Screening crystals of three elements for a target shear modulus

This entry follows a search through 13 crystals of three elements for a shear modulus of 30.6 GPa, within 5.0 GPa. Each candidate is calculated in turn with PET-MAD-S 1.6, using UPET.

From earlier calculations, the candidates have the following values of mean nearest-neighbour distance:

| candidate | structure | mean nearest-neighbour distance (Å) |
|---|---|---|
| RbBaI3 | Pnma | 3.5049 |
| Sc3GaN4 | Pmmm | 2.1900 |
| VMoC2 | R3m | 1.9742 |
| LaTeF | P4/nmm | 2.8537 |
| W3Si5Ge | Imm2 | 2.5893 |
| BaSrSn6 | Fm-3m | 3.4770 |
| Li2GeSe3 | Cc | 2.3950 |
| Na4Br3F | Pm-3m | 2.8700 |
| MgTiO3 | R-3 | 1.9011 |
| Hf3W2C5 | I-4m2 | 2.0799 |
| Si7GeSn2 | Imm2 | 2.4278 |
| Sn7Se5S2 | C2/m | 2.9556 |
| Si7Ge3C4 | R3m | 1.9989 |

Earlier results for crystals of three elements show that those with a larger mean nearest-neighbour distance mostly have a lower shear modulus. This helps decide which candidate to try next. The search begins with Si7Ge3C4, at 76.4 GPa. Too high. We move to a larger mean nearest-neighbour distance and try Si7GeSn2 (2.4278 Å), which gives 42.6 GPa. Going by a linear estimate through the last two results, the target needs a mean nearest-neighbour distance of about 2.5801 Å. Next is W3Si5Ge, closest at 2.5893 Å, which gives 167.4 GPa. The rule of thumb fails for W3Si5Ge, whose result is further from the target. So the mean nearest-neighbour distance alone isn't enough, and the search continues. Since that is too high, we pick RbBaI3, whose mean nearest-neighbour distance is larger at 3.5049 Å. Its result is 6.1 GPa. A straight line through the last two results puts the target at a mean nearest-neighbour distance of about 3.3658 Å. Of the crystals left, BaSrSn6 comes nearest (3.4770 Å) and gives 19.2 GPa. That is too low, so next comes a crystal with a smaller mean nearest-neighbour distance: Sn7Se5S2, at 2.9556 Å. It gives 26.0 GPa. So this is the crystal we were looking for.